From 13 crystals of space group Pm-3m, a crystal with a transverse speed of sound of 5.1 km/s, within 0.2 km/s, was sought. Each candidate was calculated individually with PET-MAD-S 1.6 in UPET. The table below gives the volume per atom for each candidate, as obtained in previous calculations.

```
candidate,volume per atom (Å³)
La3InC,28.232
Hf4C3N,12.262
Cu4Br3Cl,18.394
Na4Br3F,23.640
Mg8Si3Ge,21.210
SrB6,10.478
Sr3SbN,27.761
CaB6,10.052
La3AlN,26.071
BaB6,11.122
Sc3InN4,11.657
Y3CuN,21.247
V4N,11.958
```

Earlier results for crystals of space group Pm-3m had shown a tendency for those with a larger volume per atom to have a lower transverse speed of sound, and the search made use of this.

The first candidate was La3InC, for which the transverse speed of sound came out as 2.4 km/s.

As the last result was too low, the search moved to a smaller volume per atom and took Cu4Br3Cl (18.394 Å³), giving 1.3 km/s.

The result of Cu4Br3Cl did not follow the expected trend and moved away from the target. This indicated that the volume per atom did not account for everything, and the search proceeded. Since the value fell short of the target, the next candidate had a smaller volume per atom. This was CaB6 (10.052 Å³), which gave 6.1 km/s.

From the last two results, a straight line indicated a volume per atom of about 11.790 Å³. Of the crystals not yet calculated, Sc3InN4 (11.657 Å³) was closest and gave 5.1 km/s.

With this result, the crystal that was looked for had been found.